For Ti5NbC3N3 (Cm), which strain along [100] under uniaxial stress brings the volume per atom to 9.716 Å³, within 0.008 Å³? We calculate it with PBEsol, using VASP. Only -2.4, -1.6, -0.8 and 0 % are possible settings for a run here.

At 0 % the result is 9.815 Å³. We are too high at the moment. We know that stretching a crystal usually gives it more volume. That points to -1.6 %, which gives 9.734 Å³. Right direction, too short a step. At -2.4 %, further on, we get 9.695 Å³. The target 9.716 Å³ falls between the results for -2.4 % and -1.6 %, which sit next to each other in the list of settings. Both miss the tolerance. The best we can do is -1.6 %, with 9.734 Å³. Interpolating linearly, the target would be hit at about -1.97 %.